Search over biaxial strain in the (0001) plane for Al3Ga2BN6 (P31m). Target minimum direct gap: 3.24 eV within 0.03 eV. Each run is an LDA calculation in CP2K. The input structures had been relaxed with PBEsol first. Calculations can be done for -2, -1, 0, +1 and +2 % and for no other settings.

Run 1, at -2 %: 3.65 eV. Run one was at an extreme setting. The value was above the target. Only one direction is left to search. 0 % was tried next. Result: 3.42 eV. The last two points on a straight line give about +1.6 % for the target. The run goes to +2 %, the nearest option, and gives 3.01 eV. Drawing a straight line through the two latest runs points to about +0.9 %. So the next run is at +1 %, which gives 3.23 eV. The value is within the tolerance. The target was 3.24 eV. Runs made: four runs.

Below is the full list of runs, kept in the order they were made.

| strain (%) | minimum direct gap (eV) |
|---|---|
| -2 | 3.65 |
| 0 | 3.42 |
| 2 | 3.01 |
| 1 | 3.23 |